**Searching over the share of Br replaced by Cl for a target mean nearest-neighbour distance in CsBr (CsCl type)**

For CsBr (CsCl type), which share of Br replaced by Cl gives a mean nearest-neighbour distance of 3.53 Å, to within 0.01 Å? Calculations with PBEsol, run in VASP 6.6.1, will tell us. The runs are restricted to 0, 25, 50, 75 and 100 %, and no other settings can be used.

We start at 0 %, which gives 3.68 Å. At the extreme setting the value is too high. With no setting further out to try, the search has to continue on the opposite side, and 50 % is the next candidate. Its result is 3.61 Å. That moved the value the right way, though not far enough. Going further, to 75 %, gives 3.57 Å. A straight line through the last two runs reaches the target at about 100 %. The nearest available setting is 100 %, which gives 3.53 Å. The target of 3.53 Å is met within the tolerance, and the search ends here.

Below is a summary of all the runs, kept in the order in which they were made.

| share replaced (%) | mean nearest-neighbour distance (Å) |
|---|---|
| 0 | 3.68 |
| 50 | 3.61 |
| 75 | 3.57 |
| 100 | 3.53 |